The question is at which biaxial strain in the (100) plane the volume per atom of Ni4SiGe3 (Pm) comes to 12.95 Å³, within 0.02 Å³. The runs use PBEsol in GPAW. The choice of setting is limited to 0, +1, +2 and +3 %.

First run at 0 %. Result: 12.81 Å³. Result so far: too low. From physics, stretching a crystal usually gives it more volume. The search therefore continues with +2 %, which gives 13.08 Å³.

From the last two runs, a straight line puts the target at about +1.0 %. At +1 %, the closest setting, the run gives 12.95 Å³. This is within the tolerance. The search ends.